Suppose we need the density of SiPb5C2 (P3m1) to be 9.842 g/cm³, within 0.020 g/cm³. We find the biaxial strain in the (0001) plane that achieves this by calculating with r2SCAN in the unnamed code at one setting after another. Keep in mind that the search is limited to the settings -1.5, -0.75, 0, +0.75 and +1.5 %, because runs can only be carried out at these.

The first run, at +1.5 %, gives 9.511 g/cm³. The result so far is too low. Since stretching a crystal usually lowers its density, the next setting should lie on the side that corrects this, so we ran 0 %, which gave 9.669 g/cm³. Assuming the result changes linearly through the last two runs, the target lies at about -1.64 %. Using the nearest possible setting, -1.5 %, we obtain 9.837 g/cm³. This result meets the target within the tolerance, so we stopped the search at this point.